The aim was to find the pressure for which the band gap of MgSn3O4 (P4mm) equals 0.98 eV within 0.02 eV. All runs used rev-vdW-DF2 in VASP 6.6.1. Calculations are available only at the following settings: 0, 0.5, 1 and 2 GPa.

At 0 GPa, the calculation gives 1.21 eV.
Since the initial calculation was performed at the extreme setting and already exceeded the target, the search could continue in one direction only. The setting 0.5 GPa was examined next and yielded 1.09 eV.
The straight line through the last two points meets the target at roughly 0.96 GPa. We therefore ran 1 GPa, the nearest available setting, and obtained 0.99 eV.
With the target of 0.98 eV reproduced within the tolerance, the search is complete.